Among 9 crystals that contain zirconium I want to find one with a shear modulus of 163 GPa, within 5 GPa. The shear modulus is computed with PET-OMat-S in UPET for one candidate after another. Here is the formation energy of each candidate, as found in earlier calculations.

```
candidate  structure  formation energy (eV/atom)
Sc5ZrN6         C2/m                       −1.98
ZrWMo2Si4       Pmm2                       −0.24
ZrAs       rock salt                       −1.09
ZrTaSi4         F222                       −0.49
Zr2RuN3        P-3m1                       −1.10
Zr3Hf           Pmmm                        0.04
Zr2InNiAu       Cmmm                       −0.54
ZrTa2N3          P-6                       −1.35
ZrV2H4        I4_1/a                       −0.34
```

Among crystals that contain zirconium, a higher formation energy has mostly gone with a lower shear modulus in earlier results, so I let that steer the search.

For Zr2RuN3, the first candidate, I find 137 GPa. That is too low, so I turn to a crystal with a lower formation energy: ZrTa2N3, at −1.35 eV/atom. It gives 161 GPa. That is within the tolerance, so this is the crystal I was looking for.